Searching crystals of four elements for a given minimum direct gap

Here the search is over 12 crystals of four elements for a minimum direct gap of 1.76 eV, allowing 0.10 eV. The calculations are done one at a time with r2SCAN in the unnamed plane-wave code. For each candidate we already have the mean nearest-neighbour distance from earlier calculations:

| candidate | structure | mean nearest-neighbour distance (Å) |
|---|---|---|
| ZnBe3SeS3 | R3m | 2.16 |
| ZrTiPb2O6 | Fm-3m | 2.15 |
| Mg2AlAuTe4 | I-42m | 2.69 |
| ZrHfTi2O8 | Cm | 1.91 |
| LaLuZr2O7 | Imma | 2.14 |
| Sc2AlIn2N5 | C2/m | 2.18 |
| Mg3Zn2CdO6 | P31m | 1.99 |
| ScNbSn2O6 | P4/mmm | 2.13 |
| Mg2SiGeN4 | Pc | 1.84 |
| MgCd4Te4Se | R3m | 2.77 |
| HgPbAsBr | R3m | 2.67 |
| SrBiAsO6 | P312 | 1.96 |

Among crystals of four elements, the earlier results show a trend: a larger mean nearest-neighbour distance mostly comes with a smaller minimum direct gap. This tells us where to look.

The first candidate is LaLuZr2O7, with a minimum direct gap of 3.66 eV. That is too high, so the next candidate should have a larger mean nearest-neighbour distance: Mg2AlAuTe4, with 2.69 Å. It gives 1.66 eV. This crystal matches the target within tolerance, which ends the search.